Choosing the share of In replaced by Al for a target volume per atom in GaIn3Te4 (I422)

The task is to find the share of In replaced by Al at which the volume per atom of GaIn3Te4 (I422) reaches 27.8 Å³, within 0.2 Å³. We answer this with PBEsol calculations in VASP 6.6.1. Runs can only be done at the following settings: 0, 33.3, 66.7 and 100 %.

At 66.7 %, our first calculation gives 27.3 Å³. That is too low. One run does not tell us which way to go, so we make a second run at 100 %, which gives 26.4 Å³. From the last two runs, a linear estimate puts the target at roughly 48 %. We run at 33.3 %, as close as we can get, and obtain 27.9 Å³. That is close enough to 27.8 Å³, and the search ends after three runs.

All runs from this page are collected below, in the order in which they were done.

\begin{tabular}{lr}
\hline
share replaced (\%) & volume per atom (Å³) \\
\hline
66.7 & 27.3 \\
100 & 26.4 \\
33.3 & 27.9 \\
\hline
\end{tabular}